Target mean nearest-neighbour distance of In (I-43d) and the corresponding biaxial strain in the (001) plane

The question is at which biaxial strain in the (001) plane the mean nearest-neighbour distance of In (I-43d) comes to 3.143 Å, within 0.003 Å. It was answered by calculations with r2SCAN using VASP. No settings other than -3, -2, -1 and 0 % can be used in the calculations.

A first run was made at 0 % and gave 3.194 Å. The result up to this point was too high. This, together with the fact that stretching a crystal usually moves its atoms apart, led to -1 % being calculated next, and 3.170 Å was obtained. According to a straight line through the two latest results, the target lies at about -2.1 %. At -2 %, the nearest possible setting, 3.153 Å was obtained. By a linear estimate, the target is reached at about -2.6 %. The run at the nearest setting, -3 %, yielded 3.137 Å. No setting was found to meet the target. Results for -3 % and -2 %, which are adjacent among the available settings, enclose 3.143 Å, yet both lie outside the tolerance. Linear interpolation places the target near -2.6 %. The closest result, 3.137 Å, was obtained for -3 %.